To find the pressure at which In2PN (P3m1) attains a lattice parameter c of 6.3959 Å, within 0.0040 Å, we performed a series of AM05 calculations with SIESTA. Since runs are possible only at 0, 1, 2 and 3 GPa, the answer is restricted to these values.

The search started from 0 GPa, which gives a value of 6.4077 Å. It is known that pressure usually shortens the lattice parameters. As the current result was too high, this pointed to 1 GPa as the next setting, and the run there gave 6.3868 Å. No available setting reached the target of 6.3959 Å within the tolerance. Although it lies between the results for the adjacent settings 0 GPa and 1 GPa, both miss it, with 1 GPa coming closest at 6.3868 Å. A straight line between the two results would reach the target at about 0.6 GPa.